One of 8 crystals of space group C2/m that contain fluorine with a volume per atom of 27.0 Å³, within a tolerance of 0.6 Å³, is sought. The candidates are calculated in turn with PBE, using GPAW. Values of the mean atomic mass, known beforehand for every candidate, are collected in the following table.

```
candidate	mean atomic mass (u)
Cs4KF5	66.57
Mg3HgF8	35.46
BaSrCa4F12	34.07
Cs4NF	94.11
Cs4TlF5	83.10
KCrF3	29.62
Mg3ZnF8	24.19
Mg3CdF8	28.11
```

Earlier results for crystals of space group C2/m that contain fluorine show that those with a higher mean atomic mass mostly have a larger volume per atom. This is used to guide the choice of candidates.

1. For the first candidate, BaSrCa4F12, the calculation gives 15.5 Å³.
2. The value is too low. The next candidate is therefore Cs4KF5, whose mean atomic mass is higher, at 66.57 u, and for which 26.9 Å³ is obtained.

The result lies within the tolerance of the target, so this is the crystal that was looked for, and the search is concluded after two runs.